Among 10 crystals of space group R-3m, we look for one whose Young's modulus is 166.4 GPa, to within 10.0 GPa. Each candidate is calculated separately with MACE-MPA-0, using MACE 0.3.16.

The table below summarizes the mean nearest-neighbour distance of each candidate, taken from earlier calculations.

| candidate | mean nearest-neighbour distance (Å) |
|---|---|
| Ca3ZnO4 | 2.34 |
| NaPt2S3 | 2.48 |
| CoNiGe4 | 2.46 |
| Sc3AlN4 | 2.19 |
| Sn3PbS4 | 2.94 |
| YSc2Ga2N5 | 2.22 |
| Sc3Zn2InO8 | 2.08 |
| Sn2SeS | 2.96 |
| Hf3Si3N8 | 1.90 |
| Cd6Sb3As | 2.84 |

Earlier results for crystals of space group R-3m show that those with a larger mean nearest-neighbour distance mostly have a lower Young's modulus. We use this to guide the choice of candidates.

1. We begin with NaPt2S3, which gives 34.5 GPa.
2. That lies below the target, so we look for a smaller mean nearest-neighbour distance. The choice is Sc3Zn2InO8, whose mean nearest-neighbour distance is 2.08 Å, and the result is 168.2 GPa.

This crystal is the one we were looking for, so the search ends here.